**A search over the share of P replaced by N for a chosen lattice parameter b of Al4AsP3 (Amm2)**

We determine, through calculations with PBE in GPAW 26.7.0, the share of P replaced by N at which the lattice parameter b of Al4AsP3 (Amm2) equals 7.85 Å within 0.05 Å. Because the runs could be performed only at 0, 33.3, 66.7 and 100 %, the search for the wanted value is restricted to these settings.

The first run, at 100 %, gives 6.81 Å. With the first run at a limit of the range and its value too low, the search could move in one direction only. It turned next to 66.7 %, and the result was 7.11 Å. The last step went the right way but not far enough, so the next run is at 33.3 %, further on. It gives 7.51 Å. From the last two runs, a linear estimate puts the target at roughly 5 %. At 0 %, the closest setting available, the result is 7.87 Å. This lies within the tolerance, so the search ends here.